The aim here is to find the biaxial strain in the (001) plane that gives Ba3In2O6 (I4/mmm) an extinction coefficient at 589 nm of 0.196, within 0.040. I ran the calculations with r2SCAN in VASP. Runs can be done at -2.4, -1.6, -0.8 and 0 % and at no other setting.

At 0 %, the first run gave 0.311. The first run, made at the limit of the available settings, produced a value that was too high. All remaining candidates therefore lay on one side of it, and of these I took -0.8 %, which gave 0.118. This search ended without a match. -0.8 % and 0 % are next to each other among the available settings, and their results enclose 0.196, yet both fall outside the tolerance. I record -0.8 % as the closest, with 0.118. Interpolating linearly between them puts the target at about -0.48 %.